To see at which biaxial strain in the (001) plane CuSn3O4 (P4mm) attains an in-plane stress of 1.770 GPa, within 0.200 GPa, we run a sequence of calculations with rev-vdW-DF2 in VASP 6.6.1. The calculations are limited to a fixed set of settings, namely -1, -0.5, +0.5 and +1 %, and no values in between are available.

Starting at -0.5 %, we find -0.969 GPa. The value so far is too low. Since more stretching needs more tensile stress, the next setting should lie on the side this indicates, and so we take +0.5 %, which gives 0.932 GPa.

If we draw a straight line through the last two points, it meets the target near +0.94 %. We take +1 %, the closest setting we have, and obtain 1.826 GPa. This meets the target: at +1 % the value is 1.826 GPa, after three runs in all.